### Setting the minimum direct gap of MgZn4O5 (R3m) by adjusting the pressure

At which pressure does MgZn4O5 (R3m) attain a minimum direct gap of 1.025 eV within 0.020 eV? I address this question with PBEsol in VASP. Calculations were feasible at 0, 5, 10 and 20 GPa and at no other setting.

I start at 10 GPa and obtain 0.985 eV.
The value so far falls short of the target. To find the right direction, I make a second run at 0 GPa and find 0.889 eV.
I reverse direction and go to 20 GPa, because the last step went the wrong way. It gives 1.061 eV.
No setting met the target. The target of 1.025 eV lies between the results for 10 GPa and 20 GPa, which are neighbouring settings, but neither result is within the tolerance. The closest is 20 GPa, with 1.061 eV. A linear interpolation between the two suggests the target would be reached at about 15.3 GPa.